This part asks at which share of N replaced by B the lattice parameter a of ZrN (rock salt) comes to 4.5933 Å, with a tolerance of 0.0030 Å. To answer this, calculations were run with PBEsol in VASP. Calculations can only be carried out at the following settings: 0, 6.25, 12.5 and 25 %.

The value at 0 %, the first setting tried, is 4.5546 Å. Since the first result was too low and it came from the setting at the very end of the range, the search had to move in the only direction left. This led to 6.25 %, which gave 4.5726 Å. The last two results suggest, using a straight line, that the target lies at about 13.4 %. The run at 12.5 %, the nearest available setting, gives 4.5914 Å. With this value inside the tolerance, the search is finished.